Which of the crystals of space group Cm comes closest to a target maximum zone-centre phonon frequency without LO shift?

We look for a crystal with a maximum zone-centre phonon frequency without LO shift of 404.78 cm⁻¹, give or take 20.00 cm⁻¹, among 12 crystals of space group Cm. The calculations use PET-OMAD-S in UPET and are done for one candidate at a time. We start from known values. The bulk modulus of each candidate has been calculated before, and the table shows the results.

\begin{tabular}{lr}
\hline
candidate & bulk modulus (GPa) \\
\hline
Ga3SbAsP & 61.43 \\
Al3SbAsP & 64.77 \\
TaWMo3 & 251.38 \\
InB2N3 & 156.60 \\
AlIn5Sb4As2 & 45.48 \\
In3SbAsP & 52.23 \\
MgPb3Se2S2 & 51.71 \\
Al2GaIn3As3P3 & 65.17 \\
SbAs3Te5Se & 38.82 \\
Si8Ge3C & 82.63 \\
Nb4As3P & 161.46 \\
Ga3In3Sb5P & 47.61 \\
\hline
\end{tabular}

Earlier calculations on crystals of space group Cm show that the maximum zone-centre phonon frequency without LO shift mostly increases with the bulk modulus. This rule, which we apply only to crystals of space group Cm, guides the choice.

Starting with Ga3SbAsP, we find a maximum zone-centre phonon frequency without LO shift of 345.38 cm⁻¹.

Too low. We therefore choose Si8Ge3C, whose bulk modulus is higher (82.63 GPa), and find 636.17 cm⁻¹.

A straight line through the last two results puts the target at a bulk modulus of about 65.76 GPa. Of the remaining crystals, Al2GaIn3As3P3 comes nearest (65.17 GPa), and it gives 409.05 cm⁻¹.

Since this crystal meets the target, the search is finished after three runs.